## Targeting a prescribed volume per atom of Tl2SnAs2S6 (P-3) via the strain along [0001] under uniaxial stress

Objective: the strain along [0001] under uniaxial stress at which Tl2SnAs2S6 (P-3) has a volume per atom of 27.111 Å³, to within 0.020 Å³. Method: PBE as implemented in VASP. Calculations are available only at the following settings: 0, +0.5, +1 and +1.5 %.

The first setting, 0 %, yields 27.007 Å³. The result so far is too low. Given that stretching a crystal usually gives it more volume, +0.5 % is chosen next and yields 27.114 Å³. This agrees with the target within the tolerance. The search ends after two runs.